Searching crystals of space group P-6m2 for a given Fermi velocity

Which of these 14 crystals of space group P-6m2 has a Fermi velocity of 4.0 ×10⁵ m/s, within 0.2 ×10⁵ m/s? We find out by calculating Fermi velocity for one candidate after another with PBE in CP2K 2026.2.

The table below collects the mean nearest-neighbour distance of the candidates, as found in earlier calculations.

| candidate | mean nearest-neighbour distance (Å) |
|---|---|
| W2SiC | 2.30 |
| GaIr2Sb | 2.64 |
| SrCdP | 2.88 |
| CuAu2Sn | 2.70 |
| TiVC2 | 2.10 |
| TiPbN2 | 2.25 |
| TaVB2 | 2.16 |
| LiInPCl | 2.49 |
| GaIr2Bi | 2.64 |
| SrTiN2 | 2.30 |
| ZrTiGe2 | 2.66 |
| TaNbN2 | 2.23 |
| CuPd2Sn | 2.66 |
| GaIr2As | 2.56 |

For crystals of space group P-6m2, a larger mean nearest-neighbour distance has mostly gone with a higher Fermi velocity in earlier results, so that's a useful guide here.

Our first calculation is for CuAu2Sn, and it gives 9.1 ×10⁵ m/s. The value being too high, the search turns to TaVB2, which has a smaller mean nearest-neighbour distance (2.16 Å). Its calculated value is 4.1 ×10⁵ m/s. That matches the target of 4.0 ×10⁵ m/s within the tolerance, so this crystal is the one we wanted.